This section finds the pressure that gives TiIr3 (Cu3Au type) a mean nearest-neighbour distance of 2.7103 Å. The tolerance is 0.0010 Å. WC calculations in GPAW are used. Only the settings 0, 2, 4, 6 and 8 GPa can be used.

At 0 GPa, the first run gives 2.7160 Å. The value so far is too high. Since pressure usually brings the atoms closer together, the next setting is 4 GPa. It gives 2.7051 Å. A straight line through the last two runs reaches the target at about 2.1 GPa. The nearest available setting is 2 GPa. It gives 2.7105 Å. This value is within the tolerance of the target. The search took three runs in total.